My question here is simple: what pressure brings the lattice parameter a of Zr2TiGeO8 (Cm) to 12.1366 Å, give or take 0.0100 Å? To find out, I ran rigid-ion Morse calculations in LAMMPS. The settings available to me were limited to 0, 5, 10, 15 and 20 GPa.

I started at 5 GPa and got 12.2884 Å.

So far the value was too high. It is well established that pressure usually shortens the lattice parameters, so the next setting to try was 15 GPa, and it gave 12.1411 Å. That is close enough to the target of 12.1366 Å, so the search ends after two runs.